# Progress on screening crystals of space group I-4 by volume per atom

The task is to pick out, from 13 crystals of space group I-4, one with a volume per atom of 31.55 Å³ within 0.70 Å³. The candidates are calculated singly with SCAN in VASP 6.6.1.

Each candidate's mean atomic mass is known in advance, and the list is below.

| candidate | mean atomic mass (u) |
|---|---|
| NaGa2AgTe4 | 97.59 |
| BaSrZrSnO6 | 53.09 |
| AlGaCuAgTe4 | 97.32 |
| AlPS4 | 31.03 |
| Al2CdS4 | 42.09 |
| YScGa2N4 | 41.17 |
| MgCdGe2As4 | 72.71 |
| BaWMoPbO8 | 62.69 |
| Sc2AlGaN4 | 30.33 |
| ZrHfTiGeO8 | 43.18 |
| AlPSe4 | 62.31 |
| BeSO4 | 17.51 |
| AlPO4 | 20.33 |

Earlier results for crystals of space group I-4 show that those with a higher mean atomic mass mostly have a larger volume per atom. We use this to guide the choice. First up is Al2CdS4, with a volume per atom of 22.53 Å³. The result is below the target, so the next pick has a higher mean atomic mass. That is BaWMoPbO8, with 62.69 u, and it gives 15.62 Å³. The rule of thumb did not hold for BaWMoPbO8, whose result is further from the target. Other factors besides the mean atomic mass play a part, so we keep going. To bring the value up to the target, we chose a crystal with a higher mean atomic mass, namely NaGa2AgTe4 at 97.59 u. The result is 32.03 Å³. This is the one we were looking for, found after three runs.